Target minimum direct gap among crystals of three elements

The minimum direct gap was to come to 3.7 eV, within 0.1 eV, for one of 14 crystals of three elements. The candidates were calculated singly with rev-vdW-DF2 in CP2K. The crystal structures had been relaxed with PBEsol beforehand.

The table below lists the known mean atomic mass of each candidate.

| candidate | mean atomic mass (u) |
|---|---|
| CaTiO3 (R-3) | 27.19 |
| GaAlP2 (P3m1) | 39.66 |
| Mg2TiO4 (spinel) | 22.92 |
| Al3GaO6 (R3) | 24.67 |
| CsScCl4 (P4_2/nmc) | 53.28 |
| Si3GeO8 (R-3) | 23.74 |
| Nb3Al3N8 (Pm) | 33.69 |
| HfNiSi (half-Heusler) | 88.42 |
| ScCuSe2 (I-42d) | 66.61 |
| MgSiN2 (R-3m) | 20.10 |
| AlBP2 (P3m1) | 24.93 |
| Y2Si2O7 (P2_1/c) | 31.45 |
| ZrHfO4 (Pmmn) | 55.62 |
| PbBrF (P4/nmm) | 102.03 |

Earlier results for crystals of three elements showed that those with a higher mean atomic mass mostly had a smaller minimum direct gap. This guided the choice of candidates.

PbBrF came first and gave a minimum direct gap of 2.5 eV. The result was too low. Next came HfNiSi, with a lower mean atomic mass of 88.42 u, which gave 1.2 eV. Against the rule of thumb, HfNiSi took the result further from the target. The mean atomic mass was clearly not the only factor, and the search continued. Since the value fell short of the target, GaAlP2, with its lower mean atomic mass of 39.66 u, was taken next, giving 1.6 eV. This was too low, so a crystal with a lower mean atomic mass came next: MgSiN2, whose mean atomic mass was 20.10 u. It gave 5.1 eV. A straight line through the last two results put the target at a mean atomic mass of about 27.92 u. Of the candidates left, CaTiO3 came nearest, at 27.19 u, and gave 3.7 eV. This crystal met the target within the tolerance, so the search ended here.